A prescribed density for SiC (R3m) and the biaxial strain in the (0001) plane required to reach it

The biaxial strain in the (0001) plane at which the density of SiC (R3m) attains 3.213 g/cm³, to within 0.008 g/cm³, is to be determined. For this purpose, calculations are carried out with EDIP using LAMMPS. The settings open to calculation are restricted to -1.6, -0.8, 0, +0.8 and +1.6 %.

A value of 3.248 g/cm³ results from the first run, at -0.8 %.

Because the current result is too high and stretching a crystal usually lowers its density, the search proceeds to +0.8 %. The value found there is 3.170 g/cm³.

A linear estimate from the last two runs places the target at about -0.08 %. The run is therefore made at 0 %, the nearest available setting, and yields 3.208 g/cm³.

This is within the tolerance, and the search ends.